### Screening crystals that contain zirconium for a target formation energy

Aim: among 15 crystals that contain zirconium, find one with a formation energy of -0.6313 eV/atom, within 0.1000 eV/atom. Candidates are calculated one by one with PBEsol in VASP.

The table lists the mean nearest-neighbour distance of each candidate, as known from earlier calculations.

| candidate | structure | mean nearest-neighbour distance (Å) |
|---|---|---|
| ZrSi2GeO8 | P3 | 1.659 |
| ZrTiGe2 | P2/m | 2.651 |
| ZrSiO4 | P4/mmm | 2.063 |
| ZrCo6SiGe5 | P6mm | 2.414 |
| Zr3SiO8 | P2/m | 1.956 |
| ZrHfO4 | P-42_1m | 2.079 |
| ZrGe2SnO6 | P4/mmm | 2.177 |
| Zr2ZnCu3 | P-3m1 | 2.646 |
| ZrTaSi2 | Pmmm | 2.652 |
| ZrZnBr6 | R-3 | 2.606 |
| ZrVSnC | P3m1 | 2.168 |
| Zr2GeO6 | Immm | 2.115 |
| Zr3NbO8 | Amm2 | 2.059 |
| ZrTi3N2 | Amm2 | 2.095 |
| ZrTiCo2Bi2 | P-4m2 | 2.613 |

Earlier results for crystals that contain zirconium show that a larger mean nearest-neighbour distance mostly goes with a higher formation energy, which guides the choice.

The search starts with Zr3SiO8, which gives -3.2109 eV/atom.

Since the result falls short of the target, the next candidate is chosen with a larger mean nearest-neighbour distance. This is ZrZnBr6, with a mean nearest-neighbour distance of 2.606 Å, and its calculation yields -1.2681 eV/atom.

The result is too low. Next comes ZrTiGe2, whose mean nearest-neighbour distance is larger (2.651 Å). It gives -0.6000 eV/atom.

This crystal is the one the search was looking for.